### Which share of S replaced by Se brings the lattice parameter c of Sb2S3 (R-3m) to a set value

At which share of S replaced by Se does Sb2S3 (R-3m) have a lattice parameter c of 9.4300 Å, within 0.0200 Å? To find out, we run PBEsol+D3 calculations in SIESTA 5.4.2 at several settings. Calculations are available only at 0, 16.7, 50, 83.3 and 100 %, so the answer has to be chosen from among these settings.

Starting at 0 %, the result is 9.0377 Å.

We started at one end of the available settings, and the value there is too low. Only the settings on the opposite side can help, so the next run uses 16.7 % and yields 9.1384 Å.

The linear estimate from the last two runs is about 65 %, so the next run is at the nearest available setting, 50 %. It gives 9.2954 Å.

A straight line through the last two runs reaches the target at about 79 %. The nearest available setting is 83.3 %, which gives 9.4224 Å.

That is close enough to the target, and the search is complete after four runs.